At which biaxial strain in the (001) plane does the minimum direct gap of HfTiO4 (I-4m2) come to 3.954 eV, within 0.005 eV? This was determined from HSEsol calculations in VASP 6.6.1. Geometries were taken from a previous relaxation with LDA. Calculations can be carried out at 0, +0.8, +1.6 and +2.4 % only.

A first calculation was made at 0 %, giving 4.037 eV. A result that is too high at the edge of the range leaves only one direction open. Accordingly, +1.6 % was chosen next, giving 3.955 eV. With this, the tolerance is satisfied and the search was stopped.